Exercise: search 12 crystals that contain antimony for a lattice thermal conductivity at 300 K of 11.91 W/(m K). The tolerance is 0.80 W/(m K). We calculate one candidate at a time with PET-MAD-S 1.6 in UPET 0.3.1.

The table lists the transverse speed of sound of each candidate. These values come from earlier calculations.

| candidate | structure | transverse speed of sound (km/s) |
|---|---|---|
| Al3GaInSb5 | R3m | 2.29 |
| GaIn2SbAs2 | I-4m2 | 2.21 |
| In5Sb2As3 | Imm2 | 2.01 |
| Ga5SbAsP3 | R3m | 2.98 |
| In5Sb3P2 | R3m | 2.04 |
| Ga7Sb6As | R3m | 2.37 |
| Al7Sb6As | R3m | 2.61 |
| In7Sb6As | R3m | 1.95 |
| Al2SbAs | P3m1 | 2.84 |
| AlInSbP | Pmm2 | 2.49 |
| In5SbAsP3 | R3m | 2.25 |
| Cu2AgSbSe4 | I-42m | 1.64 |

Earlier results for crystals that contain antimony show a trend. Those with a higher transverse speed of sound mostly have a higher lattice thermal conductivity at 300 K. We use this to guide the choice. We start with In5Sb3P2. The calculation gives 10.34 W/(m K). We are below the target. We therefore move to a higher transverse speed of sound. The candidate In5SbAsP3 has 2.25 km/s and gives 11.72 W/(m K). This is within the tolerance. So this crystal is the one we were looking for.